**Volume per atom of CoSi (P2_13) as a function of biaxial strain in the (111) plane**

Aim: to find the biaxial strain in the (111) plane at which the volume per atom of CoSi (P2_13) reaches 11.59 Å³, within 0.01 Å³. Method: GFN1-xTB calculations in tblite. No setting other than 0, +0.5, +1 and +1.5 % can be used in the runs.

At 0 % the first result is 11.48 Å³. The current result is too low. It is known that stretching a crystal usually gives it more volume, so the search moves to +0.5 %, where the value is 11.54 Å³. Drawing a straight line through the two latest results puts the target near +0.92 %, so the next run is at +1 %. It gives 11.60 Å³. This meets the target of 11.59 Å³ within the tolerance, and the search stops here.